# The biaxial strain in the (100) plane at which V2FeRu (P4/mmm) reaches a chosen volume per atom

The volume per atom of V2FeRu (P4/mmm) depends on the biaxial strain in the (100) plane, and the task is to find the setting at which it equals 12.44 Å³ within 0.02 Å³. All calculations use PBEsol in VASP 6.6.1. It should be kept in mind that the runs are restricted to the settings -1.6, -0.8, 0, +0.8 and +1.6 %.

The first calculation, at 0 %, gives 12.34 Å³. So far the value is too low. Since stretching a crystal usually gives it more volume, the next setting should lie on the side that corrects this, and +1.6 % was chosen. It gave 12.53 Å³. A straight line through the last two results reaches the target at about +0.84 %. The nearest available setting is +0.8 %, which gives 12.43 Å³. This result lies close enough to the target, so no further runs are needed.